This search looked for the pressure at which TiO2 (I4_1/amd) had a lattice parameter c of 9.53 Å, within 0.01 Å. All runs used Buckingham in LAMMPS. Calculations were possible only at 0, 2, 4 and 6 GPa, so the search was restricted to these settings.

We started at 2 GPa, which gave 9.50 Å. The next setting followed from physics: pressure usually shortens the lattice parameters. As the value was too low, we ran 0 GPa, which gave 9.57 Å. No setting met the requirement. The neighbouring settings 0 GPa and 2 GPa gave results on either side of 9.53 Å, and both were outside the tolerance. 2 GPa came closest, at 9.50 Å, and linear interpolation placed the target at roughly 1.1 GPa.